Pressure and the mean nearest-neighbour distance of Hf2SiC (R-3m)

At which pressure does the mean nearest-neighbour distance of Hf2SiC (R-3m) equal 2.3983 Å, within 0.0020 Å? The question is answered by optB88-vdW calculations in CP2K. The setting can take only the values 0, 2, 4 and 8 GPa, and no others are available for calculation.

At 0 GPa, the first run yields 2.4152 Å.

At this stage the result was too high. It is known that pressure usually brings the atoms closer together. Accordingly, the search moved to 4 GPa, where the calculated value was 2.3979 Å. As this is within the tolerance of the target value, no further runs were made. The search required two runs.